We screened 9 crystals of space group R3m for a minimum optical phonon frequency of 49.0 cm⁻¹, within 4.0 cm⁻¹, by calculating one candidate at a time with PET-OMat-S+D3(BJ) in UPET. The bulk modulus of each candidate, known from earlier calculations, is listed below.

<table>
<tr><th>candidate</th><th>bulk modulus (GPa)</th></tr>
<tr><td>Mg2PI</td><td>28</td></tr>
<tr><td>HfSiC2</td><td>167</td></tr>
<tr><td>LiYNCl</td><td>59</td></tr>
<tr><td>Al7Sb3As4</td><td>63</td></tr>
<tr><td>BiSb3Te3Se3</td><td>38</td></tr>
<tr><td>BiSbSe3</td><td>39</td></tr>
<tr><td>Ti2BrN2Cl</td><td>53</td></tr>
<tr><td>TaVMo2O11</td><td>67</td></tr>
<tr><td>ZnSiN2</td><td>175</td></tr>
</table>

Earlier results for crystals of space group R3m showed that those with a higher bulk modulus mostly had a higher minimum optical phonon frequency. This trend guided the choice of candidates. We began with Ti2BrN2Cl, which gave 91.5 cm⁻¹. As the result was too high, Mg2PI followed, with a lower bulk modulus of 28 GPa. It gave 46.8 cm⁻¹. This crystal was accordingly the one sought, and no further candidates were examined after two runs.